Screening films with (100) faces for a wanted electron affinity

Among 9 films with (100) faces, the goal is an electron affinity of 4.0 eV, within 0.1 eV. Candidates are calculated individually with PBEsol using CP2K 2026.2. Before these calculations, the structures had been relaxed with a different method, PBE.

The band gap values below come from earlier calculations, one for each candidate.

```
candidate       crystal structure             film  band gap (eV)
NaTaO3(100)                  Cmcm            7.2 Å           4.01
Si4GeSn(100)                 Imm2  8.1 Å, H-capped           0.85
Mg5ZnO6(100)                 C2/m            6.4 Å           2.89
GaAlN2(100)                Pca2_1           11.0 Å           2.06
MgSiO3(100)                  C2/m           18.8 Å           4.25
Sr2TiSnO6(100)               I4/m            8.5 Å           2.31
InBiO3(100)                  Pnma            6.1 Å           1.73
HfTiO4(100)                  C2/m            5.1 Å           2.78
TeSe(100)                      C2           16.5 Å           0.54
```

Among films with (100) faces, the earlier results show a trend: a larger band gap mostly comes with a smaller electron affinity. This tells us where to look.

Starting with MgSiO3(100), the calculated electron affinity is 3.5 eV. Since the result is too low, I moved to a crystal with a smaller band gap, namely HfTiO4(100) (2.78 eV), which gives 3.4 eV. The rule of thumb fails for HfTiO4(100), whose result is further off. The band gap is only part of the picture, so the search continues. Since the result is too low, I moved to a crystal with a smaller band gap, namely InBiO3(100) (1.73 eV), which gives 4.0 eV. This crystal matches the target within tolerance, which ends the search.